This search looks for the biaxial strain in the (0001) plane at which the volume per atom of GaCuO2 (P6_3/mmc) equals 11.731 Å³, with a tolerance of 0.040 Å³. The calculations are done with PBE in VASP 6.6.1. Runs can be performed at -1.5, 0, +1.5 and +3 % and at no other settings.

Starting at 0 %, the calculation returns 11.433 Å³.

The value so far is too low. Since stretching a crystal usually gives it more volume, the next setting is +3 %. It gives 11.981 Å³.

A linear estimate from the last two results puts the target near +1.6 %. The closest setting available, +1.5 %, gives 11.707 Å³.

The search ends here, after three runs. The result is within the tolerance.